**Pressure as a handle on the minimum optical phonon frequency of Cs2TiCl6 (Fm-3m)**

What we want is the pressure at which Cs2TiCl6 (Fm-3m) has a minimum optical phonon frequency of 66.8 cm⁻¹, give or take 1.0 cm⁻¹. To find it, we run PBEsol calculations in VASP 6.6.1. Our options for the calculation are 0, 1.5, 3, 4.5 and 6 GPa. Any answer has to be one of these.

We start at 0 GPa and get 49.4 cm⁻¹.

Look at where we started: an end of the range, and the value was already too low. Only one direction is left, so we go to 1.5 GPa, which gives 59.5 cm⁻¹.

If the change were linear, the target would be at about 2.6 GPa. Nearest to that is 3 GPa, and the run there gives 67.1 cm⁻¹.

Close enough to 66.8 cm⁻¹, and the search ends after three runs.